We want the biaxial strain in the (001) plane at which ZrSi (Pnma) has a strain normal to the plane of -0.757 %. A tolerance of 0.200 % is allowed. The runs use PBEsol in VASP. The setting is limited to a fixed set. It can take -3, -1.5, +1.5 and +3 %, and nothing in between.

We start at +3 %. The result is -1.517 %.

So far the value is too low. Physics helps here: a crystal that is stretched in a plane usually gets thinner across it. The next run therefore uses -1.5 % and gives 0.773 %.

The last two runs define a straight line. It meets the target at roughly +1.5 %. At +1.5 %, the nearest setting, we get -0.757 %.

Close enough. The search stops after three runs.